**Searching crystals that contain titanium for a given Young's modulus**

Target: a Young's modulus of 61 GPa, within 8 GPa. Candidates: 12 crystals that contain titanium. Each is calculated in turn with PET-OMat-S, using UPET. Known formation energies of the candidates, from earlier calculations:

| candidate | structure | formation energy (eV/atom) |
|---|---|---|
| TiAlCoMo | Pmmm | -0.2655 |
| TiTaW2 | P4mm | -0.0187 |
| Ti2C | Fd-3m | -0.6667 |
| TiNb2N3 | P2/m | -1.1955 |
| TiVSi4 | P2/c | -0.5165 |
| TiTa3Si2 | Fmm2 | -0.6078 |
| HfTiNbN3 | I4mm | -1.5186 |
| TiNb | Cmmm | 0.0385 |
| TiNbS4 | Cmmm | -1.0126 |
| TiAlCoRh | P4mm | -0.7386 |
| Ti5SnN6 | C2/m | -1.2084 |
| TiTaMo2 | P4/mmm | -0.1030 |

For crystals that contain titanium, a higher formation energy has mostly gone with a lower Young's modulus in earlier results, and the choice follows this. The search starts with TiNb2N3, which gives 256 GPa. Since the value is too high, the next candidate has a higher formation energy: TiTaMo2, with -0.1030 eV/atom. Result: 61 GPa. This matches the target of 61 GPa, so this crystal is the one sought. The search ends after two runs.